### Finding the biaxial strain in the (0001) plane at which SmAl3Co2 (P6/mmm) reaches a target density

We want the biaxial strain in the (0001) plane at which SmAl3Co2 (P6/mmm) has a density of 6.02 g/cm³. A tolerance of 0.01 g/cm³ is allowed. The runs use PBEsol in VASP 6.6.1. The setting is limited to a fixed set. It can take 0, +0.5, +1 and +1.5 %, and nothing in between.

First run: 0 %. Result: 6.12 g/cm³. The value so far is too high. Since stretching a crystal usually lowers its density, the next setting is +1 %. It gives 6.06 g/cm³.

The linear estimate from the last two runs is about +1.67 %. We take +1.5 %, the closest available setting. The result is 6.03 g/cm³. Close enough. The search stops after three runs.